Calculations with PET-OMAD-S, performed in UPET, were used to establish at which strain along [0001] under uniaxial stress the mean nearest-neighbour distance of GaInP2 (P3m1) came to 2.4366 Å within a tolerance of 0.0010 Å. Runs were possible only at the following settings: 0, +1.2, +2.4 and +3.6 %.

The search began at 0 %, where the result was 2.4083 Å.

The current value was too low, and because stretching a crystal usually moves its atoms apart, the search turned to the side this implied. At +1.2 % the result was 2.4169 Å.

A linear estimate put the target at approximately +3.9 %. The closest setting that could be used was +3.6 %, where the result was 2.4371 Å.

The value was within the tolerance, so the search concluded after three runs.